Screening crystals that contain barium by mean nearest-neighbour distance

Here the task is to find, among 10 crystals that contain barium, a crystal whose mean nearest-neighbour distance is 2.190 Å, with a tolerance of 0.020 Å. Each candidate is calculated separately with PET-OMat-S, running UPET. The table below lists the mean atomic mass of each candidate, which is already known.

```
candidate,mean atomic mass (u)
BaHfGa2O6 (I-42m),55.13
Ba2CaOsO6 (Fm-3m),60.10
BaSrCoNiO5 (Pmmm),46.95
Ba2NbFeO6 (Fm-3m),51.94
Ba3Zr2O7 (I4/mmm),58.87
BaTiIr6Si4 (P6/mmm),120.90
Ba2FeTeO6 (Fm-3m),55.41
Ba2LaTaO6 (Pmm2),69.05
BaMg2Pb2 (P4/nmm),120.07
BaSrRu2O6 (Imm2),52.31
```

Within crystals that contain barium, earlier results point to a trend: the mean atomic mass and the mean nearest-neighbour distance mostly increase together. I choose the next candidate with this in mind.

The first candidate is BaMg2Pb2. It gives 3.122 Å. Since the value lies above the target, I choose a crystal with a lower mean atomic mass. This is BaSrCoNiO5 (46.95 u), which gives 2.088 Å. Drawing a straight line through the two latest points, I expect the target at a mean atomic mass of about 54.16 u. I take BaHfGa2O6, at 55.13 u, the nearest one left, and obtain 2.091 Å. The value falls short, so I look for a higher mean atomic mass and pick Ba2CaOsO6, at 60.10 u. Its result is 2.188 Å. This is close enough to the target of 2.190 Å, so I stop here with this crystal after four runs.